### Tuning the volume per atom of ZrO (P-62m) by biaxial strain in the (0001) plane

For ZrO (P-62m), we need the biaxial strain in the (0001) plane at which its volume per atom comes to 12.51 Å³ within 0.01 Å³. We find it with PBEsol runs in GPAW. Only the settings 0, +0.5, +1 and +1.5 % are available for runs.

Starting at +0.5 %, the calculation yields 12.58 Å³.

Next comes 0 %, chosen because stretching a crystal usually gives it more volume and the value so far is too high. This run gives 12.51 Å³. With 12.51 Å³ at 0 %, the target of 12.51 Å³ is met after two runs.